**Looking through crystals of space group R32 that contain oxygen for a set value of minimum direct gap**

We have 13 crystals of space group R32 that contain oxygen and want the one whose minimum direct gap is 1.3 eV, give or take 0.1 eV. Using PBEsol in the unnamed code, we compute the minimum direct gap candidate by candidate. The table lists the formation energy of each candidate, as known from earlier calculations.

```
candidate,formation energy (eV/atom)
ScFeO3,-2.33
YGaO3,-2.65
LaScAl2O6,-3.28
GaFeO3,-1.49
LaSc2BiO6,-2.97
CdSnO3,-1.46
ZnSnO3,-1.58
YTlO3,-2.13
GaInO3,-1.74
YAlO3,-3.18
LaYO3,-3.49
BaHfAl2O6,-2.96
YInO3,-2.59
```

Earlier results for crystals of space group R32 that contain oxygen show that those with a higher formation energy mostly have a smaller minimum direct gap. We use this to guide the choice.

Our first calculation, for LaSc2BiO6, gives 1.9 eV. The value is too high. Going to a higher formation energy, the next candidate is YGaO3 at -2.65 eV/atom, giving 3.3 eV. For YGaO3, the value went the wrong way despite the rule of thumb. Clearly the formation energy does not decide everything, and the search continues. Since the result is above the target, we pick ZnSnO3, with a higher formation energy of -1.58 eV/atom. Result: 1.3 eV. So this is the crystal we wanted, and the search ends here.